This memo reports a search among 11 crystals that contain mercury for one with a formation energy of −0.1668 eV/atom, to within 0.0300 eV/atom. Candidates are calculated one after another with PBEsol using Quantum ESPRESSO. The mean atomic mass of every candidate is already known and is listed below.

```
candidate	mean atomic mass (u)
MgHgTe2 (P6_3mc)	120.0
Al2HgS4 (I-4)	54.7
Hg2Ge (antifluorite)	157.9
CdHg4S5 (R3m)	107.5
Hg6TeSeS4 (P3m1)	128.2
ZnCd2Hg2Te5 (R3m)	132.9
Mg3Hg2SeS4 (R3m)	68.1
MnHgTe2 (R3m)	127.7
Hg4SeS3 (Pm)	122.2
Ba2SrHg3 (P-3m1)	160.7
GaInHgS4 (I-4)	73.3
```

For crystals that contain mercury, earlier results link a higher mean atomic mass to a higher formation energy in most cases. The choice of candidates follows that trend. First up is MnHgTe2, at −0.0039 eV/atom. That is too high, so a crystal with a lower mean atomic mass is next: CdHg4S5, with a mean atomic mass of 107.5 u. It gives −0.2677 eV/atom. Drawing a straight line through the last two points places the target near a mean atomic mass of 115.2 u. MgHgTe2 (120.0 u) is nearest among those left and gives −0.4597 eV/atom. The result for MgHgTe2 moved away from the target, against the rule of thumb, so mean atomic mass is not all that counts. The search continues. Next, Hg4SeS3, picked for its higher mean atomic mass of 122.2 u because the last value was too low. It returns −0.1760 eV/atom. That matches the target of −0.1668 eV/atom, and the search ends after four runs.